## Finding a target volume per atom among crystals that contain phosphorus

Among 11 crystals that contain phosphorus, we want one whose volume per atom is 21.685 Å³, within 0.500 Å³. The volume per atom comes from r2SCAN calculations in VASP 6.6.1, one crystal at a time.

For every candidate, the mean atomic mass is known in advance. Here it is.

| candidate | structure | mean atomic mass (u) |
|---|---|---|
| Al3AsP2 | I-4m2 | 36 |
| Sr2AuP | Heusler | 101 |
| Ga2SbP | P3m1 | 73 |
| In2SbP | P-4m2 | 96 |
| AlIn3Sb2P2 | C2 | 85 |
| AlIn2PN2 | I-4m2 | 53 |
| Zn3P2 | P4_2/nmc | 52 |
| Mg2PbP2 | P-4m2 | 64 |
| Al5As4P | R3m | 47 |
| Ag6AsPTe8 | Pm | 111 |
| Ga3AsP2 | I-4m2 | 58 |

Which candidate comes next? For crystals that contain phosphorus, earlier results help. A higher mean atomic mass there mostly means a larger volume per atom.

1. We start with AlIn2PN2. Its volume per atom comes out as 16.241 Å³.
2. The result is too low. Next comes a crystal with a higher mean atomic mass. We take AlIn3Sb2P2 (85 u) and get 28.728 Å³.
3. A straight line through the last two results puts the target at a mean atomic mass of about 67 u. Of the crystals left, Mg2PbP2 comes nearest, with 64 u. It gives 21.963 Å³.

The search ends here, after three runs. This is the crystal we looked for.